We determine, with PBE calculations in VASP 6.6.1, the strain along [010] under uniaxial stress that brings the minimum direct gap of YScIn2N4 (Fmmm) to 1.32 eV within 0.01 eV. Calculations are available only at -1.5, 0, +1.5 and +3 %.

A first calculation at -1.5 % gives 1.36 eV.

Settings on only one side remain after the first run, at an extreme setting, returned a value that is too high. Running 0 % next gives 1.32 eV.

With this result inside the tolerance, the search is complete after two runs.